At which biaxial strain in the (001) plane does the density of MnAu2 (I4/mmm) come to 15.063 g/cm³, within 0.020 g/cm³? This is determined below with vdW-DF-cx in SIESTA. The settings considered here are restricted to 0, +0.8, +1.6 and +2.4 %.

The first run, at 0 %, yields 15.382 g/cm³.

It is known that stretching a crystal usually lowers its density. With the current value too high, the calculation was therefore repeated at +0.8 %, which yielded 15.281 g/cm³.

A straight line through the last two runs reaches the target at about +2.53 %. The nearest available setting, +2.4 %, gives 15.072 g/cm³.

This lies within the tolerance, and the search was concluded after three runs.